# Finding the pressure that gives HfCdB2O6 (R-3) the wanted change in volume per atom

Let's find which pressure brings the change in volume per atom of HfCdB2O6 (R-3) to -2.10 %, within 0.10 %. The calculations use PBEsol in Quantum ESPRESSO 7.5. Runs exist for 1.5, 3, 4.5 and 6 GPa. Those are the only settings we can pick from.

Starting at 1.5 GPa, the result is -1.07 %. So the opening run was at the edge of the range, and it gave too high a value. There is no room to go further out, which means every remaining candidate is on one side. We take 3 GPa next and get -2.08 %. Since this is within the tolerance of the target value, there is no need for another run.